Out of 10 crystals that contain nickel, we want the one with a density of 7.65 g/cm³ within 0.10 g/cm³. The density comes from AM05 calculations in VASP, done candidate by candidate. We have the mean atomic mass for all candidates in hand. Here it is.

```
candidate  structure  mean atomic mass (u)
V6FeNi          Pm-3                  52.5
Ni2C          I4/mcm                  43.1
HfNi2Si2      I4/mmm                  70.4
NiPd         WC type                  82.6
CoNiB2        P4/mmm                  34.8
NiO             R-3m                  37.3
NiRuSi4       P4/mmm                  45.4
Ni3CuSn2       P-6m2                  79.5
MnAlNiSn       F-43m                  64.8
In2Ni3Ag      P6/mmm                  85.6
```

For crystals that contain nickel, earlier results show a density that is mostly higher where the mean atomic mass is higher. We let this guide which candidate to try.

Our first calculation is for NiPd: 10.80 g/cm³. Above target, so we go to Ni2C, whose mean atomic mass is lower at 43.1 u. Result: 8.54 g/cm³. Too high. The next candidate is CoNiB2, with a lower mean atomic mass of 34.8 u, and it gives 7.65 g/cm³. This is within the tolerance, so the search ends with this crystal after three runs.